The question here concerns La2ScRuO6 (P4/mmm): for what pressure is its lattice parameter a equal to 3.946 Å, within 0.002 Å? I address it with PBEsol, as implemented in VASP 6.6.1. Calculations are available only at the following settings: 0, 1.5, 3 and 6 GPa.

The run at 0 GPa, with which I began, gives 3.966 Å. The value so far is too high. Since pressure usually shortens the lattice parameters, I move to 3 GPa, which gives 3.947 Å. The result falls within the tolerance, and two runs were enough to reach it.